# CdTe (zinc blende): the biaxial strain in the (110) plane at which a target strain normal to the plane is reached

Sought is the biaxial strain in the (110) plane at which CdTe (zinc blende) has a strain normal to the plane of −0.7 % (within 0.1 %). Calculations with Stillinger-Weber in LAMMPS are used for this. Runs can be performed at the following settings only: -1, -0.5, +0.5 and +1 %.

First, −0.5 % is tried. This gives 0.4 %. It is known that a crystal that is stretched in a plane usually gets thinner across it. With the current value too high, the search was therefore moved to +1 %, which gave −0.7 %. The result lies close enough to the target, and no further runs are needed. In total, two runs were made.